Among 9 crystals of space group P4/mmm, one is to be found whose density equals 8.496 g/cm³ within a tolerance of 0.300 g/cm³. The candidates are calculated one after another, with MACE-MPA-0 in MACE.

For all candidates, the mean atomic mass is known in advance. The values are as follows.

| candidate | mean atomic mass (u) |
|---|---|
| WSnO4 | 61.1 |
| TaCo2Rh | 100.4 |
| Ta2W | 181.9 |
| CdCoO2 | 50.8 |
| Nb2PtRu | 120.5 |
| Fe9CoPd2 | 64.5 |
| KScSn2O6 | 41.7 |
| CsScNb2O7 | 43.2 |
| YBiSe2 | 114.0 |

Among crystals of space group P4/mmm, a higher mean atomic mass has mostly been found to go with a higher density. The choice of candidates is guided accordingly.

1. The first candidate chosen is Ta2W. Its density is calculated as 17.251 g/cm³.
2. This is too high, so a crystal with a lower mean atomic mass is taken next: Fe9CoPd2, whose mean atomic mass is 64.5 u. It gives 8.524 g/cm³.

This result is within the tolerance of the target, so the search among the crystals is complete.